This section looks for a crystal among 14 crystals of four elements whose minimum direct gap is 1.2 eV, give or take 0.2 eV. Candidates are calculated one by one with B3LYP in VASP 6.6.1. The geometries were taken from an earlier relaxation carried out with PBEsol.

We already know the mean atomic mass of each candidate, collected in the table below.

| candidate | mean atomic mass (u) |
|---|---|
| MgHgTeSe (R3m) | 107.9 |
| Ba2TiSnO6 (Amm2) | 53.7 |
| SrSc2HfO6 (Imm2) | 45.2 |
| Al3Ga2InSb6 (Cm) | 88.8 |
| ZrGe2SnO6 (R3m) | 45.1 |
| CdHg2Te2Se (P3m1) | 141.3 |
| Cd2SnPb2S5 (R3m) | 91.8 |
| NaIn3Sb2Te2 (P-4m2) | 108.3 |
| BaSrHf2O6 (I-42m) | 67.8 |
| Ba2HfTiO6 (P4/mmm) | 59.7 |
| TiSnPb2O6 (Imm2) | 67.7 |
| HfTiPb2O6 (P4mm) | 73.7 |
| Sr2HfSnO6 (P4/mmm) | 56.8 |
| AlGaIn2O6 (R3) | 42.2 |

Looking at earlier results for crystals of four elements, a higher mean atomic mass usually comes with a smaller minimum direct gap. The search makes use of this. Our first calculation, for Sr2HfSnO6, yields 5.8 eV. Since the result is above the target, the next candidate should have a higher mean atomic mass. We pick MgHgTeSe (107.9 u), which gives 0.7 eV. That is too low, so we turn to a crystal with a lower mean atomic mass: Al3Ga2InSb6, whose mean atomic mass is 88.8 u. It gives 1.4 eV. This crystal fits the target of 1.2 eV, which ends the search.